Calculations with PET-OMat-S in UPET determine the share of C replaced by B that brings the bulk modulus of Hf2Nb4C5 (C2) to 197.5 GPa within 0.6 GPa. Runs are possible only at 0, 40, 60, 80 and 100 %.

At 0 % the value is 221.6 GPa. 40 % is tried next, as the first run, made at the outermost setting, came out too high and left settings on one side only. Result: 202.1 GPa. Right direction, not far enough. Next 60 %: 197.8 GPa. That matches 197.5 GPa within tolerance, and the search stops here, after three runs.